### Searching crystals of space group Pmn2_1 for a wanted minimum optical phonon frequency

Which of 14 crystals of space group Pmn2_1 has a minimum optical phonon frequency of 74 cm⁻¹, within 6 cm⁻¹? We calculate the minimum optical phonon frequency for one candidate at a time with r2SCAN in the unnamed code. From earlier calculations, we have the following values of mean nearest-neighbour distance for the candidates.

| candidate | mean nearest-neighbour distance (Å) |
|---|---|
| Li2ZnSiS4 | 2.22 |
| LuHO2 | 1.46 |
| Al2PN | 2.02 |
| GaAlN2 | 1.90 |
| ZnPbSe2 | 2.54 |
| B2PN | 1.68 |
| FePI | 2.38 |
| WMoC | 2.11 |
| Li3VO4 | 1.80 |
| Ga2AsP | 2.38 |
| CsRbPb2Cl6 | 2.95 |
| ZnHgSe2 | 2.50 |
| Al2SbAs | 2.51 |
| InAlN2 | 1.95 |

Looking at earlier results for crystals of space group Pmn2_1, a larger mean nearest-neighbour distance usually comes with a lower minimum optical phonon frequency. The search makes use of this.

The search opens with Al2SbAs, and its minimum optical phonon frequency is 67 cm⁻¹.

Since the result is below the target, the next candidate should have a smaller mean nearest-neighbour distance. We pick ZnHgSe2 (2.50 Å), which gives 18 cm⁻¹.

This moves away from the target despite the rule of thumb, a reminder that the mean nearest-neighbour distance is only a rough guide. We continue with ZnHgSe2 set aside. With the result below the target, we try Al2PN, whose mean nearest-neighbour distance of 2.02 Å is smaller. Its result is 108 cm⁻¹.

From a linear estimate based on the last two results, the target lies at a mean nearest-neighbour distance of about 2.20 Å. Among those left, Li2ZnSiS4 is nearest (2.22 Å) and gives 76 cm⁻¹.

That makes it the crystal the search was after, and it ends after four runs.